We search 12 crystals of space group P-43m for a band gap of 3.75 eV, within 0.20 eV. Each candidate is calculated in turn with G0W0@PBE in VASP. The geometries used here come from a prior PBE relaxation. The mean atomic mass of each candidate is already known. It is listed below.

| candidate | mean atomic mass (u) |
|---|---|
| In4AsP3 | 78 |
| Na3LiCl4 | 27 |
| SiC7 | 14 |
| Ga4AsP3 | 56 |
| Y4P2S3 | 57 |
| GaIn3P4 | 67 |
| Ga3AlAs4 | 67 |
| Si3C5 | 18 |
| Al3InN4 | 31 |
| Al4AsP3 | 34 |
| Sn3As4 | 94 |
| Hf3GeO8 | 61 |

Among crystals of space group P-43m, earlier results link a higher mean atomic mass to a smaller band gap in most cases. We use this to choose.

1. We start with Ga3AlAs4, which gives 1.20 eV.
2. The value is below the target, so we pick a lower mean atomic mass. Al4AsP3 has 34 u and gives 1.94 eV.
3. The result falls short of the target. We move to SiC7, with a lower mean atomic mass of 14 u, and get 3.80 eV.

This crystal matches the target. No further candidates are needed.